Task: find the pressure at which the lattice parameter c of NbMoN2 (P3m1) reaches 5.973 Å, within 0.001 Å. Calculations with PBE in VASP 6.6.1 answer this. Runs are possible only at 0, 2, 4 and 8 GPa.

At 8 GPa, the first result is 5.985 Å. Already at an end of the range, the first run gave a value that is too high. That leaves settings on one side only. Next is 2 GPa, which gives 5.976 Å. Drawing a straight line through the last two results puts the target at about 0.0 GPa. The run at 0 GPa, the nearest setting, gives 5.973 Å. Here the search ends, since the result is within the tolerance.